Finding the share of Cd replaced by Zn at which CdO (rock salt) reaches a wanted Young's modulus

We look for the share of Cd replaced by Zn at which CdO (rock salt) has a Young's modulus of 197 GPa (to within 3 GPa), using r2SCAN in the unnamed code. Runs can be performed at 0, 25, 50, 75 and 100 %, but not at any intermediate setting.

The first calculation, at 25 %, yields 151 GPa. Too low so far. To see which way to move, we add a run at 0 %, giving 143 GPa. Since the value moved away from the target, we turn to 50 %, which yields 161 GPa.

Going further in the same direction, to 75 %, yields 177 GPa. We moved in the right direction but fell short, and try 100 % next. It gives 198 GPa. The result falls within the tolerance, and no further runs are needed.